Which of 9 crystals that contain zinc has a Young's modulus of 75.7 GPa, within 1.0 GPa? We calculate the Young's modulus for one candidate at a time with MACE-MPA-0 in MACE 0.3.16.

From earlier calculations, the formation energy of every candidate is already known:

| candidate | structure | formation energy (eV/atom) |
|---|---|---|
| Zn5Te2SeS2 | C222_1 | −0.626 |
| Mg2ZnCuO4 | Amm2 | −1.866 |
| ZnCuTeS | R3m | −0.380 |
| Zn2PbS3 | P-3m1 | −0.458 |
| Mg2Zn2TeS3 | Amm2 | −0.943 |
| Zn8SeS6O | F-43m | −0.841 |
| ZnCdO2 | P-4m2 | −1.333 |
| Zn5Te4S | R3m | −0.518 |
| Zn3CdSiSnO8 | R3m | −1.726 |

Among crystals that contain zinc, a higher formation energy mostly goes with a lower Young's modulus, according to earlier results. The search uses this to choose among the candidates.

1. First, we calculate ZnCuTeS and obtain 40.7 GPa.
2. The result lies below the target. We move to a lower formation energy and take Mg2ZnCuO4 (−1.866 eV/atom), which yields 75.4 GPa.

With this result, the crystal matches the target, and the search finishes.